Goal: among 14 crystals that contain hafnium, find one with a longitudinal speed of sound of 7.57 km/s within 0.09 km/s. Each candidate is calculated in turn with PET-OMAD-S using UPET 0.3.1. Known values of mean atomic mass for the candidates are as follows.

```
candidate     structure  mean atomic mass (u)
Hf4Ti3N7           C2/m                  68.3
Hf3NbN4            R-3m                  85.6
Zr2Hf3N5           C2/m                  78.8
HfS2             P2_1/c                  80.9
Hf6CN3               Pm                 112.5
Hf3NbN4            C2/m                  85.6
HfN            wurtzite                  96.2
Zr3Hf5C2N6           Pm                  79.6
HfTiB2             R-3m                  62.0
HfTi2N3           P-3m1                  52.7
Zr3Hf3Al6C10      P-3m1                  49.6
ZrHfTiN3           Imm2                  59.9
HfTaC2            P-6m2                  95.9
HfTaNb4N6          Amm2                  67.9
```

Guiding the choice is a trend from earlier results for crystals that contain hafnium: those with a higher mean atomic mass mostly have a lower longitudinal speed of sound.

First up: HfTiB2, with a longitudinal speed of sound of 5.58 km/s.

That is too low, so a crystal with a lower mean atomic mass is next: Zr3Hf3Al6C10, whose mean atomic mass is 49.6 u. It gives 7.52 km/s.

That matches the target of 7.57 km/s, so this is the crystal the search was looking for. Total: two runs.